# Finding the thickness of a film with (110) faces at which InSb (zinc blende) reaches a target mean nearest-neighbour distance

The aim here is to find the thickness of a film with (110) faces at which the mean nearest-neighbour distance of InSb (zinc blende) equals 2.8437 Å to within 0.0020 Å. The calculations use PBE as implemented in SIESTA 5.4.2. Calculations are available only at 4.7, 9.4, 14.1 and 18.8 Å.

At 9.4 Å, the starting point, the value is 2.8742 Å.

The result lies above the target. To find out which way to move, a second run is made at 14.1 Å, giving 2.8745 Å.

Reversing the direction of the last step, the next run at 4.7 Å gives 2.8447 Å.

This meets the target 2.8437 Å within the tolerance, and no further run is needed.